### Tuning the density of TaW6 (Fmmm) by biaxial strain in the (010) plane

This entry seeks the biaxial strain in the (010) plane at which TaW6 (Fmmm) has a density of 18.54 g/cm³. A deviation of 0.03 g/cm³ is accepted. The runs use SevenNet-l3i5 in SevenNet 0.13.0. Each run must use one of the settings -2, -1, 0, +1 and +2 %.

Run one is at +1 %. It gives 18.38 g/cm³.

The result up to now is too low. The relevant fact is that stretching a crystal usually lowers its density. This points toward 0 %. At 0 % the value is 18.53 g/cm³.

With 18.53 g/cm³, the run at 0 % lies within the tolerance. The search is complete after two runs.